**The strain along [100] under uniaxial stress at which Ti3IrSi4 (Pm) attains a chosen volume per atom**

We ask at which strain along [100] under uniaxial stress the volume per atom of Ti3IrSi4 (Pm) reaches 14.250 Å³, within 0.006 Å³, and answer this with r2SCAN calculations in VASP. Runs are available at -2.25, -1.5, -0.75 and 0 % and at no other settings.

Beginning at −0.75 %, we find 14.325 Å³. The value so far is too high. Since stretching a crystal usually gives it more volume, the next run moved to −1.5 %, which gave 14.288 Å³. Following a straight line through the two most recent runs, we expect the target around −2.27 %. At −2.25 %, the nearest available setting, we obtain 14.253 Å³. This meets the target: at −2.25 %, the result is 14.253 Å³, after three runs in total.